### Adjusting biaxial strain in the (100) plane to reach a specified volume per atom in Mn2CoCuSb2 (P-4m2)

Which biaxial strain in the (100) plane gives Mn2CoCuSb2 (P-4m2) a volume per atom of 18.4 Å³, to within 0.1 Å³? This is determined by calculations with MACE-MPA-0 in MACE 0.3.16. The choice of setting is restricted to -1.5, 0, +1.5 and +3 %.

Starting at 0 % gives 17.7 Å³. Stretching a crystal usually gives it more volume. With the value too low, +1.5 % is the next setting, and it yields 18.1 Å³. From the last two runs, a linear estimate gives roughly +2.6 %. The closest setting that can be used is +3 %. It yields 18.4 Å³. This matches the target within tolerance. Three runs in total.